The question is which of 11 crystals of space group Pmm2 has a formation energy of -1.762 eV/atom, within 0.080 eV/atom. I calculated the formation energy one candidate at a time with PBE in VASP 6.6.1. Earlier calculations give the mean nearest-neighbour distance of each candidate, listed in the table below.

```
candidate,mean nearest-neighbour distance (Å)
TiGeSnC,2.2237
WSnO5,1.8846
CsBiTeSe,3.0734
Mg2Zn2TeS3,2.4494
Ti2Ta2CN3,2.1498
ZrHf2TiN4,2.2257
ZrTi2MoSi4,2.5770
MnFe2Pt,2.5637
Co3Ag3Sn2,2.6553
Zn2Cd2TeSe3,2.5702
Ni3Cu2AgSn2,2.6488
```

I chose the next candidate using a trend from earlier results: for crystals of space group Pmm2, a larger mean nearest-neighbour distance mostly means a higher formation energy.

First I calculated Ti2Ta2CN3 and got -1.242 eV/atom. Since the value is too high, the next choice is WSnO5, whose mean nearest-neighbour distance is smaller at 1.8846 Å. The result is -1.722 eV/atom. So this is the crystal I was looking for.